**A worked example: pressure and the minimum direct gap of Rb2SeI3Cl3 (R3m)**

For Rb2SeI3Cl3 (R3m), we look for the pressure that gives a minimum direct gap of 1.235 eV (within 0.030 eV). Calculations with r2SCAN in VASP will tell us. The structures used here were not relaxed with the same method. They had been relaxed with PBEsol first. Keep in mind that we cannot pick any setting we like. Runs exist for 0, 2, 4 and 6 GPa and nothing else.

First try: 0 GPa. This gives 1.732 eV. The first run sat at the edge of the available settings. Its result was too high, so every remaining candidate lies on one side. We try 4 GPa and get 1.228 eV. That is within the tolerance, so the search ends. An interpolation between runs puts exactly 1.235 eV at roughly 3.94 GPa.